Which of these 9 films that contain tellurium has an electron affinity of 3.498 eV, within 0.090 eV? To answer that, the candidates were calculated one at a time with MS2 in GPAW. The structures were not relaxed with the same method. That step had been done with PBEsol beforehand.

Here is the band gap of each candidate, taken from earlier calculations:

| candidate | crystal structure | film | band gap (eV) |
|---|---|---|---|
| TlBiTe2(11-20) | R-3m | 9.0 Å | 0.6 |
| KNaLi2Te2(110) | Pmma | 9.3 Å | 2.5 |
| CdHgTeSe(11-20) | R3m | 6.7 Å | 1.1 |
| Ge3SnTe4(010) | Cm | 6.3 Å | 0.3 |
| CdTe(10-10) | wurtzite | 4.0 Å | 1.9 |
| Cd2TeSe(11-20) | R3m | 11.1 Å | 1.5 |
| ZnCdTe2(110) | I-42d | 11.1 Å | 1.7 |
| GeTe(100) | – | 12 Å, Ge at the surface | 0.4 |
| LaCuTeO(100) | P4/nmm | 8.3 Å | 1.2 |

Earlier results for films that contain tellurium show that those with a larger band gap mostly have a smaller electron affinity. That gives a sensible way to choose which candidate to try.

For the first run I took Cd2TeSe(11-20), and the result is 4.079 eV.

The result is above the target. I therefore moved to a crystal with a larger band gap, namely CdTe(10-10) (1.9 eV), which gives 3.446 eV.

This crystal is the answer, since its result is within the tolerance of the target.